Search of films that contain phosphorus for a crystal of given electron affinity

The aim is to find, among 15 films that contain phosphorus, a crystal with an electron affinity of 3.37 eV, to within 0.06 eV. Each candidate is calculated in turn with PBEsol in GPAW 26.7.0.

For each candidate, the mean nearest-neighbour distance is already known from earlier calculations:

```
candidate	crystal structure	film	mean nearest-neighbour distance (Å)
Al2AsP(010)	Pmc2_1	20.4 Å	2.39
In2CuPS2(100)	I-4m2	8.0 Å	2.38
AgAsPI(110)	Pmm2	5.5 Å	2.41
AlIn2Sb2P(010)	Imm2	8.8 Å	2.61
Al3As2P(100)	I-4m2	9.9 Å	2.40
Al2InAsP2(11-20)	P3m1	8.0 Å	2.39
Cd2PI(11-20)	P3m1	10.9 Å	2.56
GaP(11-20)	wurtzite	5.8 Å	2.35
Al2SbP(11-20)	P3m1	8.2 Å	2.42
Al3AsPN(11-20)	P3m1	3.7 Å	2.10
BaSrPI(11-20)	R3m	4.6 Å	2.97
SrZn2P2(11-20)	P-3m1	6.1 Å	2.50
TlSbPBr(11-20)	R3m	4.0 Å	2.69
Al5InP6(010)	Cm	11.7 Å	2.36
AlGa2As2P(11-20)	P3m1	6.0 Å	2.40
```

Guide for the choice: in earlier results for films that contain phosphorus, crystals with a larger mean nearest-neighbour distance have mostly had a smaller electron affinity.

My first run is for BaSrPI(11-20). The electron affinity is 1.89 eV. Since the value falls short, I move to a smaller mean nearest-neighbour distance and choose AlIn2Sb2P(010) (2.61 Å). The result is 4.18 eV. A linear estimate places the target at about 2.74 Å in mean nearest-neighbour distance. Among the remaining crystals, TlSbPBr(11-20) (2.69 Å) is nearest. Its result is 3.62 eV. The search closes without a hit. Aiming at 3.37 eV, I expected the wanted mean nearest-neighbour distance to fall between 2.69 Å and 2.97 Å, following the results so far and the search rule. No candidate left untried falls in that range. My closest result was 3.62 eV, for TlSbPBr(11-20).